Using LDA in SIESTA 5.4.2, I calculate the effective electron mass of one candidate at a time until one of 8 crystals of three elements reaches 0.32 mₑ, within 0.03 mₑ. For the structures themselves I relied on a prior relaxation with PBE.

For each candidate, the minimum direct gap is known from earlier calculations and is given here.

| candidate | structure | minimum direct gap (eV) |
|---|---|---|
| ScInN2 | C2/m | 1.18 |
| MgZn3O4 | P3m1 | 1.25 |
| Sc3Ga2N5 | C2/m | 1.28 |
| Al3InN4 | P3m1 | 1.47 |
| Al4GaSb5 | R3m | 0.47 |
| TiSiC2 | P3m1 | 1.28 |
| ZrHf3O8 | Pmm2 | 4.33 |
| Sc3In2N5 | C2/m | 1.31 |

For crystals of three elements, earlier results suggest that the effective electron mass is mostly larger where the minimum direct gap is larger. I let this guide the search.

I begin the search with Al4GaSb5 and obtain an effective electron mass of 0.05 mₑ. Too low, so the next candidate should have a larger minimum direct gap. I pick Al3InN4, with 1.47 eV, which gives 0.27 mₑ. Since the value is too low, I choose a crystal with a larger minimum direct gap, namely ZrHf3O8 at 4.33 eV. Its result is 0.84 mₑ. The search ends without a match. The rule that guided it, together with the results so far, places the wanted minimum direct gap between 1.47 eV and 4.33 eV, and I have no untried candidate in that interval. Of the crystals I computed, Al3InN4 came closest at 0.27 mₑ.